We look for the pressure that brings the volume per atom of SrCaSi (Pnma) to 27.82 Å³, within 0.20 Å³, calculating each setting with PET-OMAD-S in UPET 0.3.1. Only the settings 0, 2, 4 and 8 GPa are available, so the search is limited to these values.

We start at 0 GPa and get 29.19 Å³. So far the result is too high. We know that pressure lowers the volume per atom, so the next run uses 4 GPa. It gives 26.50 Å³. A straight line through the last two runs reaches the target at about 2.0 GPa. The nearest available setting is 2 GPa, which gives 27.72 Å³. This meets the target of 27.82 Å³ within the tolerance. The search is complete.